At which share of C replaced by Ge does the volume per atom of SnC (zinc blende) come to 25.80 Å³, within 0.70 Å³? Calculations with PBE in VASP answer this. Runs are available only at the following settings: 0, 25, 50, 75 and 100 %.

At 0 %, the starting point, the result is 16.57 Å³. Since the first value, taken at one end of the available settings, was too low, the remaining candidates all lie on a single side. Next comes 50 %, and it gives 22.69 Å³. A straight line through the last two runs reaches the target at about 75 %. The nearest available setting is 75 %, which gives 26.24 Å³. This result is close enough to the target of 25.80 Å³, and the search stops after three runs.